In this exercise I search 14 films with (100) faces for an electron affinity of 3.48 eV, within 0.10 eV, calculating one candidate at a time with rSCAN in GPAW. The crystal structures come from an earlier relaxation with PBEsol.

Here is the band gap of each candidate, as known from previous calculations.

```
candidate       crystal structure             film  band gap (eV)
SiGe(100)                    Iba2  6.8 Å, H-capped          0.781
LiSbBr2F2(100)             Pmn2_1            7.8 Å          3.525
GaAlP2(100)                Pmn2_1            5.8 Å          1.409
BaCu2S2(100)               I4/mmm            7.7 Å          0.686
HfO2(100)                P4_2/nmc           10.7 Å          4.276
AlGaO3(100)                  C2/m           11.7 Å          3.872
CsSrBr3(100)                 Pnma            8.4 Å          4.838
Al2O3(100)                   C2/m           11.5 Å          5.143
GaInTeS(100)               Pmn2_1            8.2 Å          0.634
CuAsS(100)                   Pnma           11.3 Å          0.284
Zn3Se2S(100)               Cmc2_1            5.9 Å          2.982
TiO2(100)                P4_2/mnm           11.5 Å          2.474
BaLiTeF(100)               P4/nmm            4.5 Å          2.557
AlGa2As3(100)                Imm2           10.1 Å          1.044
```

Earlier results for films with (100) faces show that those with a larger band gap mostly have a smaller electron affinity. I use this to choose the next candidate.

Starting with AlGaO3(100), I find 3.37 eV. I need a higher value, so I go to a crystal with a smaller band gap. For LiSbBr2F2(100), with 3.525 eV, I get 3.48 eV. With this result I have found the crystal I was looking for.